Searching crystals of four elements for a wanted effective hole mass

From 12 crystals of four elements, find one with an effective hole mass of 0.29 mₑ, to within 0.07 mₑ. Candidates are calculated singly with r2SCAN in VASP. All structures come from an earlier relaxation with PBEsol, a different method. Known band gaps of the candidates, from earlier calculations, are listed below.

```
candidate    structure  band gap (eV)
Mg2ZnCdS4           Pm          2.951
RbPbI2Br        P4/mmm          1.588
Mg7PbTe2Se6       Amm2          2.098
Cd4Te2SeS           Pm          0.606
Al2GaPN2            Cm          0.388
Al5InAs4P2        Pmm2          1.573
Cs2MgHfBr6       P-3m1          0.377
Si2GeSnO8         Cmm2          3.183
Mg2SiSnO6           R3          4.265
Sc2AlGaN4         Imm2          1.168
Sr3ZrTi2O9       P-3m1          2.676
Ba3ZrTi2O9       P-3m1          2.608
```

For crystals of four elements, earlier results suggest that a larger band gap mostly comes with a larger effective hole mass. The candidates are picked with this in mind. Candidate one, Ba3ZrTi2O9, has an effective hole mass of 1.22 mₑ. That is too high, so a crystal with a smaller band gap comes next: Cd4Te2SeS, with a band gap of 0.606 eV. It gives 0.25 mₑ. That matches the target of 0.29 mₑ, and the search stops after two runs.